### AlAs (zinc blende): matching a target minimum direct gap through the biaxial strain in the (111) plane

We searched for the biaxial strain in the (111) plane at which AlAs (zinc blende) had a minimum direct gap of 1.67 eV, allowing a deviation of 0.01 eV. All runs used WC in FLEUR MaX-R8.1. Before these calculations, the crystal structures had been relaxed with r2SCAN. We could only run calculations at -1, -0.5, 0, +0.5 and +1 %, so we limited the search to these settings.

As a starting point we chose 0 %. The result was 1.87 eV. Too high. One run did not tell us the direction, so we made a second one at +0.5 % and got 1.77 eV. A linear estimate from the last two runs put the target near +1.00 %. We used +1 %, the closest setting we could take, and obtained 1.67 eV. This met the target of 1.67 eV within the tolerance, so we stopped.

The table below lists all the runs described above, in the order in which they were made.

```
strain (%),minimum direct gap (eV)
0,1.87
0.5,1.77
1,1.67
```